**Finding the share of Te replaced by S that gives HgTe (zinc blende) the wanted volume per atom**

To find out at which share of Te replaced by S the volume per atom of HgTe (zinc blende) equals 34.666 Å³ within 0.500 Å³, a series of PBEsol runs was made in VASP. We only have calculations at 0, 25, 50, 75 and 100 %, so those are the settings to choose from.

The first run, at 50 %, gives 29.890 Å³.

This is too low. A single run can't tell us which way to move, so the next run is at 100 %, giving 25.530 Å³.

Wrong direction. A run on the other side, at 25 %, comes out at 32.199 Å³.

That moved toward the target but fell short, so we continue to 0 % and get 34.607 Å³.

That counts as a match for the target, and the search ends here after four runs.